We have 10 crystals of four elements. We want one with a minimum direct gap of 1.58 eV, give or take 0.07 eV. Each candidate is calculated in turn with PBE in GPAW.

Earlier calculations give the mean nearest-neighbour distance of each candidate. The table lists these values.

| candidate | structure | mean nearest-neighbour distance (Å) |
|---|---|---|
| LaLuNb2O8 | I-4 | 1.961 |
| YScInN3 | Imm2 | 2.304 |
| ZnCdSn4O6 | Cm | 2.160 |
| K2TaNbO6 | R3m | 2.095 |
| HfSiGeS6 | P2 | 2.204 |
| MgCdTeS | P3m1 | 2.575 |
| Zn2GeP2I2 | C2 | 2.447 |
| BaSr2AsP | P4mm | 2.997 |
| Al2GaAs2P | P3m1 | 2.438 |
| K2Na2PBr | P4mm | 3.030 |

Earlier results for crystals of four elements show a trend. Those with a larger mean nearest-neighbour distance mostly have a smaller minimum direct gap. We use this to guide the choice. The search begins with K2TaNbO6, which gives 2.31 eV. Above the target, so we move to a larger mean nearest-neighbour distance. YScInN3 (2.304 Å) yields 1.55 eV. That crystal meets the target of 1.58 eV. The search ends after two runs.